For LaNbPb2O6 (Pmm2) we search for the strain along [001] under uniaxial stress that gives a density of 7.307 g/cm³ within 0.006 g/cm³. Each run is a PBEsol calculation in VASP 6.6.1. Runs are possible only at -3, -2, -1 and 0 %.

Our first setting is 0 %. It gives 7.185 g/cm³. The current result is too low. It helps to recall that stretching a crystal usually lowers its density. Following that, we moved to -2 %, with a result of 7.266 g/cm³. A linear estimate from the last two runs points to about -3.0 %. We run at the closest available setting, -3 %, and get 7.305 g/cm³. That is close enough to 7.307 g/cm³ to count, so the search ends after three runs.

To keep the record complete, every run described above appears in the table below, earliest first.

| strain (%) | density (g/cm³) |
|---|---|
| 0 | 7.185 |
| -2 | 7.266 |
| -3 | 7.305 |